The aim was a density of 7.63 g/cm³ for WMoSe2S2 (P3m1), within 0.03 g/cm³, by varying the biaxial strain in the (0001) plane. Calculations used PBE+D3(BJ) in the unnamed plane-wave code. Only -2.4, -1.2, 0, +1.2 and +2.4 % are available as settings for the runs.

Starting at 0 %, we obtain 7.48 g/cm³. It is known that stretching a crystal usually lowers its density. The result so far was too low, so the next setting was -2.4 %. This gave 7.79 g/cm³.

The linear estimate is -1.2 %. The nearest setting we can use is -1.2 %. It gives 7.63 g/cm³. With 7.63 g/cm³ at -1.2 %, the target is met after three runs.

The table summarizes the runs described above in chronological order.

```
strain (%),density (g/cm³)
0,7.48
-2.4,7.79
-1.2,7.63
```